Finding the biaxial strain in the (001) plane that gives Nb2AsP (Imm2) the wanted volume per atom

For Nb2AsP (Imm2), the volume per atom is to be brought to 16.196 Å³, within 0.030 Å³, by varying the biaxial strain in the (001) plane. Calculations with AM05 in VASP supply the values. Results can be obtained at -1, 0, +1 and +2 %, but not at intermediate settings.

Run one is made at 0 % and gives 16.373 Å³.

So far the result is too high. It is known that stretching a crystal usually gives it more volume. The search therefore moves to -1 %, which gives 16.212 Å³.

The search ends here, after two runs. The result is within the tolerance.